Searching crystals that contain zirconium for a crystal with a given minimum direct gap

The task is to find which of 12 crystals that contain zirconium has a minimum direct gap of 2.18 eV, within 0.10 eV. The minimum direct gap is calculated for one candidate at a time with r2SCAN in VASP. For each candidate, the mean nearest-neighbour distance is already known from earlier calculations:

```
candidate	mean nearest-neighbour distance (Å)
ZrTiGe2O6 (Pmm2)	1.947
Zr3GeO8 (Amm2)	1.963
Zr2HfTiO8 (I-4)	1.973
ZrHfS4 (Cmmm)	2.519
KZr2AlO6 (Pmmm)	2.023
NaLaZr2O6 (Imm2)	2.149
Zr3HfSe8 (P1)	2.668
La2ZrS2N2 (P-6m2)	2.510
Sr3Zr2PbO9 (P4/mmm)	2.252
ZrHfPb2O6 (Pmm2)	2.135
Zr2HfTiO8 (P-1)	2.017
Zr2HfPb3S9 (Cmmm)	2.574
```

The choice of candidate follows a trend from earlier results for crystals that contain zirconium: where the mean nearest-neighbour distance is larger, the minimum direct gap is mostly smaller. Calculation of Zr2HfTiO8 (I-4) comes first and gives 3.97 eV. Too high. The next candidate, Sr3Zr2PbO9, has a larger mean nearest-neighbour distance of 2.252 Å and gives 2.18 eV. With this value inside the tolerance, the crystal is the one sought, and the workflow finishes after two runs.